The goal was to find, among 8 films with (100) faces that contain oxygen, a crystal with a band gap of 1.388 eV, give or take 0.100 eV. Candidates were calculated one by one with PBE+D3 in CP2K 2026.2. Earlier calculations had already given the mean nearest-neighbour distance of each candidate, as listed below.

```
candidate     crystal structure    film  mean nearest-neighbour distance (Å)
Bi2SO2(100)              I4/mmm   3.8 Å                                2.305
CsO2(100)                I4/mmm   4.5 Å                                1.917
Al2O3(100)                 C2/m  17.4 Å                                1.794
AlNO4(100)                  I-4   9.2 Å                                1.416
SnO2(100)                rutile   4.8 Å                                2.049
CuBiTeO(100)             P4/nmm   6.0 Å                                2.395
LaCuSeO(100)             P4/nmm   8.1 Å                                2.352
BAsO4(100)                  I-4   4.5 Å                                1.504
```

Earlier results for films with (100) faces that contain oxygen showed that those with a larger mean nearest-neighbour distance mostly had a smaller band gap, and this guided the choice.

The search began with CuBiTeO(100), which gave 0.000 eV. Too low, and the search moved to a smaller mean nearest-neighbour distance, choosing SnO2(100) (2.049 Å), which gave 1.486 eV. With that result, the search had found its crystal after two runs.